We look for the biaxial strain in the plane normal to [001] at which Ru (hcp) has a pressure of −9.9 GPa (to within 0.3 GPa), using PBE in the unnamed plane-wave code. Runs can be performed at -3, -2.5, -1.5, -1, -0.5, +0.5, +1, +1.5, +2, +2.5 and +3 %, but not at any intermediate setting.

The first calculation, at −1 %, yields 4.6 GPa. The result so far is too high. Since stretching a crystal lowers the pressure in it, we move to +1.5 %, which gives −5.9 GPa. A straight line through the last two runs reaches the target at about +2.45 %. The nearest available setting, +2.5 %, gives −9.3 GPa. We moved in the right direction but fell short, and try +3 % next. It gives −10.8 GPa. We close the search with +2.5 % as the best setting, at −9.3 GPa, though it is outside the tolerance. The target of −9.9 GPa lies between the results for the neighbours +2.5 % and +3 %, and a straight line between them meets it at about +2.70 %.